Using PBEsol in Quantum ESPRESSO, we search for the biaxial strain in the (0001) plane at which the in-plane stress of Ba3Nb2PbO9 (P6_3/mmc) equals -0.94 GPa within 0.20 GPa. Only the settings -1, -0.5, +0.5 and +1 % are available for runs.

The first run, at +1 %, gives 1.61 GPa.

The value so far is too high. Since more stretching needs more tensile stress, the next run used -0.5 %, which gave -0.86 GPa.

The result meets the target of -0.94 GPa within tolerance, and the search is complete.